The biaxial strain in the (001) plane at which GaCuS2 (I-42d) reaches a given strain normal to the plane

For GaCuS2 (I-42d), which biaxial strain in the (001) plane gives a strain normal to the plane of -0.9 %, within 0.2 %? Each run is an HSE06 calculation in the unnamed code. The calculations can be done at -1.5, -0.75, +0.75 and +1.5 % and at no other setting.

At -0.75 %, the first run gives 0.9 %.
Because a crystal that is stretched in a plane usually gets thinner across it and the current value is too high, the next setting to try is +1.5 %. This yields -1.7 %.
The last two runs define a straight line. It hits the target near +0.81 %. The run at +0.75 %, the nearest setting, gives -0.9 %.
The result is close enough to the target -0.9 %. No further run is needed.

The following table gives each run in the order it was made.

```
strain (%),normal strain (%)
-0.75,0.9
1.5,-1.7
0.75,-0.9
```